This search looked for the pressure at which Ge7TeSe6 (C2/m) had a density of 6.32 g/cm³, within 0.02 g/cm³. All runs used LDA in CP2K. Calculations were possible only at 0, 1.5, 3 and 4.5 GPa, so the search was restricted to these settings.

We started at 0 GPa, which gave 6.08 g/cm³.

The next setting followed from physics: pressure raises the density. As the value was too low, we ran 3 GPa, which gave 6.33 g/cm³.

With this result inside the tolerance, the search was complete after two runs.

By interpolating between the runs, we estimated that exactly 6.32 g/cm³ lay at about 2.88 GPa.